Biaxial strain in the (001) plane as a means of setting the mean nearest-neighbour distance of TiTaRe2 (P2/m)

We seek the biaxial strain in the (001) plane at which the mean nearest-neighbour distance of TiTaRe2 (P2/m) equals 2.685 Å to within 0.001 Å. The calculations use PBE as implemented in GPAW 26.7.0. Runs are limited to -1.5, -1, -0.5 and 0 %, and no intermediate settings are available.

A first calculation is made at 0 % and gives 2.694 Å. So far the value is too high. It is known that stretching a crystal usually moves its atoms apart. The search therefore moves to -0.5 %, which gives 2.686 Å. This lies within the tolerance, and the search is complete after two runs in total.